### Locating a target band gap among crystals of three elements

A crystal with a band gap of 2.037 eV, within 0.100 eV, was searched for among 10 crystals of three elements. To this end, the band gap was computed with CP2K 2026.2, using PBE, for one candidate at a time. The crystal structures had been relaxed beforehand with PBEsol.

Values of the mean atomic mass, available for all candidates beforehand, are collected below.

```
candidate,mean atomic mass (u)
Sr5Br8Cl2 (P4/n),76.55
KSnF3 (cubic perovskite),42.96
In4Ni3Au (P3m1),104.04
Sc3BiO6 (R3),43.98
YVO4 (I4_1/amd),33.97
Al3Ag6Au5 (P3m1),122.36
Zr3HfS8 (P-4m2),59.05
ZrSi4Ge5 (I-4m2),56.67
Al8Co3Ir5 (Pmmm),84.61
HfSi2N4 (P2_1/m),41.53
```

Among crystals of three elements, a higher mean atomic mass has been found in earlier results to go mostly with a smaller band gap, and the selection was guided accordingly.

The search was started with Al3Ag6Au5, giving 0.000 eV.

The value being below the target, the next candidate was Al8Co3Ir5, which has a lower mean atomic mass (84.61 u). It gave 0.000 eV.

The result lay below the target. Accordingly, a candidate with a lower mean atomic mass was selected, namely KSnF3 (42.96 u), which gave 1.583 eV.

As the value was too low, YVO4 was taken next because of its lower mean atomic mass of 33.97 u. A value of 2.897 eV was obtained.

A straight line through the last two results put the target at a mean atomic mass of about 39.85 u. Of the candidates left, HfSi2N4 came nearest, at 41.53 u, and gave 2.237 eV.

The search did not yield the wanted crystal. According to the rule followed and the results collected, its mean atomic mass should lie between 41.53 u and 42.96 u. No candidate that remains untried has a mean atomic mass in this interval. The closest result was obtained for HfSi2N4, for which 2.237 eV was computed.